I go through 10 crystals of space group R3m one by one, calculating the transverse speed of sound with PET-MAD-S 1.6 in UPET, until one is within 0.05 km/s of 1.13 km/s. The mean atomic mass is already known for every candidate:

| candidate | mean atomic mass (u) |
|---|---|
| Al3Ga4As7 | 63 |
| Ti2Pt2SiGe | 98 |
| RbK2Au3Sb2 | 125 |
| Ga3InSb2N2 | 74 |
| ZrTi2Ta2N5 | 62 |
| MgSnTeC | 71 |
| TaRe3Te4S4 | 115 |
| Li2In2Ag | 70 |
| Na2Hf3Cl8 | 67 |
| Al2GaIn2Sb5 | 96 |

I go by a trend from earlier results for crystals of space group R3m: the ones with a higher mean atomic mass mostly have a lower transverse speed of sound.

1. The first crystal I calculate is MgSnTeC, with a transverse speed of sound of 2.12 km/s.
2. Since the value is too high, I pick Ti2Pt2SiGe, whose mean atomic mass is higher at 98 u. Result: 2.69 km/s.
3. Against the rule of thumb, Ti2Pt2SiGe takes me further from the target. The mean atomic mass alone does not decide it, and I go on. Since the value is too high, I pick RbK2Au3Sb2, whose mean atomic mass is higher at 125 u. Result: 1.10 km/s.

RbK2Au3Sb2 meets the target with 1.10 km/s, after three runs.